## Which of the crystals of four elements has the wanted effective hole mass

12 crystals of four elements. Looking for an effective hole mass of 0.68 mₑ (within 0.05 mₑ). One calculation per candidate, BLYP in SIESTA 5.4.2. Relaxation was done separately, with PBEsol. Below is the minimum direct gap for every candidate, taken from earlier calculations.

```
candidate	minimum direct gap (eV)
BaCaTi2O6 (Fm-3m)	1.9
YSc3In3N7 (R3m)	1.4
Ga3InAs2P2 (Pmm2)	0.7
KLaHf2O6 (Amm2)	3.8
BaZrAl2O6 (P4/mmm)	2.2
AlB3P2N2 (R3m)	1.3
BaTiAl2O6 (P4/mmm)	0.9
YSc3Ga3N7 (R3m)	1.2
SrTi2PbO6 (Amm2)	1.8
KLaZr2O6 (Amm2)	3.5
BaSrTi2O6 (Fm-3m)	1.9
GaInBi2O6 (P-6m2)	2.0
```

For crystals of four elements, a larger minimum direct gap mostly goes with a larger effective hole mass. That is from earlier results. We use it to pick the next candidate.

Began with BaSrTi2O6, which gives 1.15 mₑ. Over target, so smaller minimum direct gap next. Candidate YSc3Ga3N7, minimum direct gap 1.2 eV. Result: 0.61 mₑ. From the last two results, a straight line points to a minimum direct gap of about 1.3 eV. Ran AlB3P2N2 (1.3 eV): 0.43 mₑ. Wrong direction with AlB3P2N2, despite its minimum direct gap. Keep searching. Under target, so larger minimum direct gap next. Candidate SrTi2PbO6, minimum direct gap 1.8 eV. Result: 0.65 mₑ. The crystal we looked for is found. The search ends.